For TiFe (CsCl type), the task is to tune the biaxial strain in the (001) plane until the volume per atom is 12.9 Å³ to within 0.1 Å³. The calculations were done with r2SCAN in the unnamed plane-wave code. For reference, the setup only allows runs at 0, +1.2, +2.4 and +3.6 %.

First run: 0 %, giving 12.7 Å³. The value so far is too low. Since stretching a crystal usually gives it more volume, the next setting to try is +2.4 %, which gave 13.2 Å³.

A straight-line fit to the last two runs points to about +1.0 %. The nearest setting is +1.2 %, with a result of 12.9 Å³. That's within the tolerance, so the search is done.